# A crystal with a set density of states near the Fermi level among crystals that contain vanadium

One at a time, 11 crystals that contain vanadium are calculated with PW91 in VASP until one reaches a density of states near the Fermi level of 0.77 states/eV per atom, within 0.01 states/eV per atom. The crystal structures were relaxed beforehand with PBE. The mean atomic mass is already known for every candidate:

```
candidate   structure  mean atomic mass (u)
V3Ga2Fe3N2      P-4m2                    49
V3Ga2Co3N2      P-4m2                    50
BaVS3        P6_3/mmc                    57
V2Si3C5          P3m1                    25
TiNbVN3          P3m1                    39
V3Ga2Ni3N2      P-4m2                    50
VMnP2           P-3m1                    42
Hf3V2N5          Immm                    71
NbVC2            R-3m                    42
VSi2           P6_422                    36
TiVC2            R-3m                    31
```

In earlier results for crystals that contain vanadium, those with a higher mean atomic mass mostly have a higher density of states near the Fermi level. The choice of candidate follows this trend.

For VSi2, the first candidate, the density of states near the Fermi level comes out as 0.59 states/eV per atom. A higher mean atomic mass should raise the result, so V3Ga2Fe3N2 (49 u) follows and gives 0.80 states/eV per atom. Since the result lies above the target, VMnP2 comes next, with a lower mean atomic mass of 42 u. Its value is 0.77 states/eV per atom. This crystal is the one sought, and the search ends.